# Searching crystals of four elements for a wanted effective electron mass

Among 13 crystals of four elements, we want one whose effective electron mass is 0.577 mₑ, within 0.040 mₑ. The effective electron mass comes from PBE calculations in CP2K, one crystal at a time. Structure relaxation was a separate step. It used another method, r2SCAN.

For each candidate, the band gap is known from earlier work. Here are the values.

```
candidate    structure  band gap (eV)
RbAlSiO4          P6_3          4.763
Mg2SiGeO6           R3          4.734
ZrHfGe2O8         C222          2.935
Sc2InBN4          P3m1          1.056
Y2TiSiO7            Cm          4.311
YSc2In2N5         Cmmm          0.583
Ba2MgTeO6        Fm-3m          2.060
HfSi2GeO8         P3m1          4.066
LuScAl2O6        I-42m          3.009
AlGaIn4N6           Cm          0.501
Si6GeSnO16          C2          4.155
KNb2CuO6           R32          0.296
Y5Sc3In4N12      I-4m2          0.477
```

Earlier results for crystals of four elements show a pattern. Those with a larger band gap mostly have a larger effective electron mass. This guides our choice. The search begins with Sc2InBN4, which gives 0.304 mₑ. This is too low. So we pick a crystal with a larger band gap: ZrHfGe2O8, with 2.935 eV. It gives 0.572 mₑ. The search ends here, after two runs. This is the crystal we looked for.